Problem: at which biaxial strain in the (001) plane does the density of Si3Sn5 (P1) reach 5.554 g/cm³, within 0.008 g/cm³? Calculations with PBEsol in VASP 6.6.1 answer this. Only the following settings are available: -2.4, -1.6, -0.8 and 0 %.

A first calculation at 0 % yields 5.505 g/cm³. Here the value is too low. It is known that stretching a crystal usually lowers its density, so -0.8 % is chosen next. The run gives 5.559 g/cm³. That result is close enough to the target of 5.554 g/cm³, and the search stops after two runs.